Search over biaxial strain in the (11-20) plane for a set density in Li2GeTeO6 (R3)

For Li2GeTeO6 (R3), the biaxial strain in the (11-20) plane is varied until the density comes within 0.008 g/cm³ of 5.355 g/cm³. All runs use PBE in VASP 6.6.1. No setting other than -1.5, -1, -0.5 and 0 % is open for a run.

The search starts at 0 %. The result there is 5.259 g/cm³.

So far the result is too low. Since stretching a crystal usually lowers its density, the search moves to −0.5 %. The value there is 5.298 g/cm³.

The next setting comes from a straight line through the last two runs, which gives about −1.23 %. The nearest available choice is −1 %. The run there gives 5.337 g/cm³.

Still short of the target, though the last step helped. The search goes on to −1.5 %. There the value is 5.377 g/cm³.

Between −1.5 % and −1 % there is no further setting. The target of 5.355 g/cm³ lies between their two results. Each misses it by more than the tolerance. The closer is −1 %, giving 5.337 g/cm³. A linear estimate places the target near −1.23 %.